Find which of 11 crystals of space group R-3 has a density within 0.20 g/cm³ of 6.83 g/cm³. Each candidate is calculated in turn, using PET-MAD-S 1.6 in UPET. For every candidate the mean atomic mass is known in advance:

| candidate | mean atomic mass (u) |
|---|---|
| RbAsF6 | 34.3 |
| Pt2Bi3Sb | 189.8 |
| MgCdC2O6 | 25.7 |
| Li8HfO6 | 22.0 |
| CuAuSn2 | 124.5 |
| Al6Ag | 38.5 |
| AlInTe3 | 104.9 |
| ScGaO3 | 32.5 |
| ZnGeO3 | 37.2 |
| SrSnB2O6 | 32.4 |
| Ba2SrWO6 | 64.2 |

We are guided by earlier results for crystals of space group R-3: where the mean atomic mass is higher, the density is mostly higher as well.

The first candidate is CuAuSn2. Its density comes out at 9.90 g/cm³. Above target, so the next candidate has a lower mean atomic mass. This is Al6Ag, at 38.5 u, giving 3.99 g/cm³. A straight line through the last two results puts the target at a mean atomic mass of about 79.8 u. Of those left, Ba2SrWO6 is nearest (64.2 u) and gives 6.73 g/cm³. This is the crystal we were looking for, so the search ends here.